## On the biaxial strain in the (0001) plane required for a given volume per atom in CuPt (R-3m)

The aim is to find the biaxial strain in the (0001) plane at which CuPt (R-3m) has a volume per atom of 13.61 Å³, to within 0.02 Å³. Calculations were carried out with r2SCAN in the unnamed code. Runs can be carried out at 0, +1, +2 and +3 % and at no other settings.

At +1 %, the initial calculation yields 13.77 Å³. So far the value is too high. It is known that stretching a crystal usually gives it more volume. The search therefore continues with 0 %, and the result is 13.62 Å³. As this lies within the tolerance around the target value, 13.61 Å³, the search stops here after two runs.